Screening crystals of space group P-6m2 that contain nitrogen by minimum direct gap

Among 9 crystals of space group P-6m2 that contain nitrogen, we look for one whose minimum direct gap is 2.496 eV, to within 0.060 eV. Each candidate is calculated in turn with PBEsol+D3(BJ), using GPAW. All crystal structures were first relaxed with a different method, namely PBE+D3(BJ), and then used in these calculations. What we know in advance is the mean atomic mass of each candidate, shown in the table below.

| candidate | mean atomic mass (u) |
|---|---|
| GaBAsN | 42 |
| AlBN2 | 16 |
| AlBAsN | 32 |
| Al2GaBN4 | 24 |
| InBAsN | 54 |
| AlB5N6 | 14 |
| GaAlN2 | 31 |
| AlGa5N6 | 38 |
| B2PN | 17 |

For crystals of space group P-6m2 that contain nitrogen, previous results indicate that the mean atomic mass and the minimum direct gap tend to move in opposite directions, those with a higher mean atomic mass mostly having a smaller minimum direct gap. We use this to pick candidates.

1. We begin with InBAsN and obtain 0.717 eV.
2. Too low. Following the rule of thumb, we choose Al2GaBN4, whose mean atomic mass of 24 u is lower, and find 1.994 eV.
3. The value falls short, so we pick AlBN2, whose mean atomic mass is lower at 16 u. It yields 2.230 eV.
4. Since the value is too low, the next candidate is AlB5N6, with a lower mean atomic mass of 14 u. Its result is 2.531 eV.

Its result lies within the tolerance of the target, so this is the crystal sought, found after four runs.